**The strain along [11-20] under uniaxial stress at which GeBi2Sb2Te7 (P-3m1) reaches a given uniaxial stress**

This part of the data set asks at which strain along [11-20] under uniaxial stress the uniaxial stress of GeBi2Sb2Te7 (P-3m1) reaches 1.6 GPa, within 0.2 GPa. The answer comes from calculations with rev-vdW-DF2 in Quantum ESPRESSO. Calculations exist at -3, -1.5, +1.5 and +3 %. Settings in between were not run.

The first setting tried is -3 %, and the result is -1.7 GPa. So far the value is too low. It is known that more stretching needs more tensile stress. This points to -1.5 % as the next setting, and the run there gives -0.8 GPa. Drawing a straight line through the last two results puts the target near +2.5 %. The closest setting that can be used is +3 %, and it gives 1.5 GPa. That lies close enough to the target of 1.6 GPa, so no further runs are needed.